Which of 15 titanium vacancies has a defect formation energy of 4.521 eV, within 0.200 eV, was determined by calculating the defect formation energy of the candidates one by one with r2SCAN in the unnamed code. The outward shift of the neighbours of each candidate, as known from earlier calculations, is listed in the following table.

| candidate | crystal structure | defect | mean outward shift of neighbours (Å) |
|---|---|---|---|
| TiGe2 | Fddd | Ti vacancy, cell of 35 atoms | -0.05 |
| ZrTiSi2 | Pmc2_1 | Ti vacancy, cell of 31 atoms | -0.02 |
| TiVC2 | P4/mmm | Ti vacancy, cell of 31 atoms | 0.02 |
| Ti3NbO8 | Cmmm | Ti vacancy (site 2 of 2), cell of 23 atoms | 0.14 |
| TiAl2 | Cmmm | Ti vacancy, cell of 35 atoms | -0.03 |
| TiNbC2 | P4/mmm | Ti vacancy, cell of 31 atoms | 0.09 |
| Ti5Ru4W | P4/mmm | Ti vacancy (site 1 of 3), cell of 39 atoms | 0.01 |
| Ti10Si3Ge3 | P-62m | Ti vacancy (5-fold site), cell of 31 atoms | -0.01 |
| TiNb3N4 | P-6m2 | Ti vacancy, cell of 31 atoms | 0.11 |
| Ti3WO8 | Cmmm | Ti vacancy (site 1 of 2), cell of 23 atoms | 0.15 |
| Ti3WC2 | Ima2 | Ti vacancy (site 2 of 2), cell of 23 atoms | 0.00 |
| TiNi5 | F-43m | Ti vacancy, cell of 23 atoms | 0.02 |
| Ti8Si7Ge | Pmmm | Ti vacancy (site 2 of 4), cell of 31 atoms | -0.05 |
| HfTi2WO8 | Cmm2 | Ti vacancy (site 1 of 2), cell of 23 atoms | 0.18 |
| Ti6CN5 | C2/m | Ti vacancy (next to 2 C and 4 N), cell of 23 atoms | 0.07 |

Among titanium vacancies, a larger outward shift of the neighbours has been found in earlier results to go mostly with a higher defect formation energy, and the selection was guided accordingly.

The first candidate was the Ti vacancy in Ti3WC2, for which a defect formation energy of 4.041 eV was obtained.

The result lay below the target. Accordingly, a candidate with a larger outward shift of the neighbours was selected, namely the Ti vacancy in TiVC2 (0.02 Å), which gave 7.058 eV.

As the value was too high, the Ti vacancy in Ti5Ru4W was taken next because of its smaller outward shift of the neighbours of 0.01 Å. A value of 4.556 eV was obtained.

This crystal matches the target of 4.521 eV within the tolerance and was accordingly taken as the result of the search.